Density of Li2PNO2 (Cmc2_1) as a function of biaxial strain in the (010) plane

Sought: the biaxial strain in the (010) plane that gives Li2PNO2 (Cmc2_1) a density of 2.48 g/cm³, within 0.01 g/cm³. All runs were made with SevenNet-0 in SevenNet. No settings other than 0, +1, +2 and +3 % were considered in the calculations.

First, a run at +3 % is performed, giving 2.44 g/cm³. The next run used +1 %, which gave 2.51 g/cm³. This setting was chosen on the side indicated by physics, since stretching a crystal usually lowers its density and the preceding value was too low. A straight line through the last two runs reaches the target at about +1.9 %. The nearest available setting is +2 %, which gives 2.47 g/cm³. The target of 2.48 g/cm³ is met at +2 %, with 2.47 g/cm³, after three runs.